This search covers 15 crystals of space group P-6m2. The target is a maximum zone-centre phonon frequency without LO shift of 494 cm⁻¹, within 20 cm⁻¹, and each candidate gets its own SevenNet-l3i5 run in SevenNet.

Earlier calculations provide the following values of bulk modulus for the candidates.

| candidate | bulk modulus (GPa) |
|---|---|
| TiCo6Mo | 212 |
| NbAlWC | 171 |
| Mo2AlC | 219 |
| Ba2Sc2As2C | 54 |
| HfVN2 | 277 |
| TiNbN2 | 285 |
| AlGaIn2S6 | 75 |
| Sc2NiGeN4 | 137 |
| Sr2Cd5Ag5 | 51 |
| TiPd4Ge | 154 |
| Y2ScAlO6 | 161 |
| In2CO | 112 |
| Al3Cu3Rh2 | 137 |
| HfWN2 | 374 |
| Sr2Cd5Co5 | 57 |

For crystals of space group P-6m2, those with a higher bulk modulus mostly have a higher maximum zone-centre phonon frequency without LO shift. We use this to choose the next candidate.

1. First candidate: Sr2Cd5Co5, with 315 cm⁻¹.
2. That falls short. A higher bulk modulus should help, so we take Y2ScAlO6 with 161 GPa. It yields 766 cm⁻¹.
3. Fitting a straight line to the last two results points to about 98 GPa in bulk modulus. Among those left, In2CO is nearest with 112 GPa. Its result is 484 cm⁻¹.

This crystal is the one we were looking for.